This section determines the biaxial strain in the (001) plane at which Si3Ge2SnC2 (Cm) attains a volume per atom of 16.75 Å³, within 0.02 Å³, using GFN1-xTB calculations carried out in tblite. Calculations are available at -1, -0.5, 0, +0.5 and +1 % and at no other settings.

The search opens with a run at 0 %, which gives 16.93 Å³.
The value so far is too high. Since stretching a crystal usually gives it more volume, the next setting is −0.5 %, which gives 16.84 Å³.
Drawing a straight line through the two latest points, one expects the target at roughly −1.00 %. At −1 %, the nearest setting available, the calculation gives 16.75 Å³.
This lies within the tolerance of the target, and the search ends after three runs.

For reference, the table below lists every run in the sequence in which it was made.

| strain (%) | volume per atom (Å³) |
|---|---|
| 0 | 16.93 |
| −0.5 | 16.84 |
| −1 | 16.75 |